## Looking through crystals of space group P4/nmm for a given maximum zone-centre phonon frequency without LO shift

The goal is a maximum zone-centre phonon frequency without LO shift of 475 cm⁻¹, within 10 cm⁻¹, found among 12 crystals of space group P4/nmm. The maximum zone-centre phonon frequency without LO shift of each candidate is calculated in turn with LDA in CP2K. Earlier calculations give the mean nearest-neighbour distance for each candidate:

```
candidate  mean nearest-neighbour distance (Å)
P2Se2O                                    2.23
ZrAg                                      2.85
CuBiSeO                                   2.40
TiSi                                      2.62
As2Se2O                                   2.34
Sb2Se2O                                   2.50
ZrGeTe                                    2.82
SnSe                                      2.84
ZrSiTe                                    2.76
CuSnO2                                    1.99
GeSnO2                                    2.13
CuSe                                      2.40
```

In earlier results for crystals of space group P4/nmm, the maximum zone-centre phonon frequency without LO shift was mostly lower where the mean nearest-neighbour distance was larger. This helps decide which candidate to try.

For ZrGeTe, the first candidate, the calculation gives 242 cm⁻¹.

That is too low, so next is a crystal with a smaller mean nearest-neighbour distance. This is As2Se2O, at 2.34 Å, and it gives 439 cm⁻¹.

Drawing a straight line through the last two results, the target should lie near a mean nearest-neighbour distance of 2.25 Å. The closest remaining candidate is P2Se2O (2.23 Å), which gave 470 cm⁻¹.

That fits the target of 475 cm⁻¹. The crystal is found after three runs.